Here the question is which of 16 crystals of space group R3 gives a formation energy of −3.14 eV/atom. A deviation of 0.10 eV/atom is allowed. The formation energy is calculated candidate by candidate, using PBEsol in VASP 6.6.1.

Each candidate comes with a known mean atomic mass. The values are listed here.

| candidate | mean atomic mass (u) |
|---|---|
| Fe4Si3Pb | 64 |
| PdPt3Te5Se3 | 131 |
| Pd4Sb4Te3Se | 115 |
| Y3SbO6 | 48 |
| Sc3Al4GaO12 | 25 |
| Pd4Bi4Te3Se | 144 |
| Li2TaVO6 | 34 |
| NaSn2BiO6 | 57 |
| Ga3InO6 | 42 |
| Ti2Al9NiPt3 | 66 |
| Lu3YO6 | 71 |
| Co3RuSi3Ge | 54 |
| Lu3Ga4InO12 | 56 |
| Cd3Au9Sn2Pb | 170 |
| LaAlO3 | 43 |
| ZrCdAu6Se3S3 | 123 |

The choice is guided by earlier results. In crystals of space group R3, the mean atomic mass and the formation energy mostly rise together. A higher mean atomic mass points to a higher formation energy.

The search begins with PdPt3Te5Se3. The formation energy is −0.28 eV/atom.

The value is too high. The next crystal, Li2TaVO6, has a lower mean atomic mass: 34 u. It gives −2.56 eV/atom.

The result is above the target. A crystal with a lower mean atomic mass is needed. Sc3Al4GaO12 has a mean atomic mass of 25 u, and it gives −3.14 eV/atom.

This is the crystal we were looking for.